Search for the pressure that gives SrPbP (P-6m2) the wanted lattice parameter c

For SrPbP (P-6m2), the pressure was sought at which the calculated lattice parameter c equals 4.247 Å within 0.020 Å. All runs used PBE in SIESTA 5.4.2. Only the settings 0, 2, 4 and 6 GPa were accessible in the calculations.

At 0 GPa, the initial value is 4.358 Å. The value obtained so far is too high. Since pressure usually shortens the lattice parameters, the next run uses 4 GPa, which gives 4.125 Å. A straight line through the last two runs reaches the target at about 1.9 GPa. The nearest available setting is 2 GPa, which gives 4.233 Å. The result meets the target of 4.247 Å within the tolerance, which ends the search.